## Search over pressure for a target Fermi velocity in SiSn (I-4m2)

For SiSn (I-4m2), we vary the pressure until the Fermi velocity matches 12.58 ×10⁵ m/s within 0.02 ×10⁵ m/s. All runs use PBEsol in GPAW. The available settings are limited to 0, 2, 4 and 6 GPa.

We start at 0 GPa and obtain 12.41 ×10⁵ m/s. Since the first run starts from the edge of the range and gives too low a value, the search can only move one way. The run with 4 GPa follows and gives 12.70 ×10⁵ m/s. From a straight line through the two most recent runs, the target lies at roughly 2.3 GPa. At 2 GPa, the closest available setting, we find 12.57 ×10⁵ m/s. This satisfies the tolerance, and the search concludes.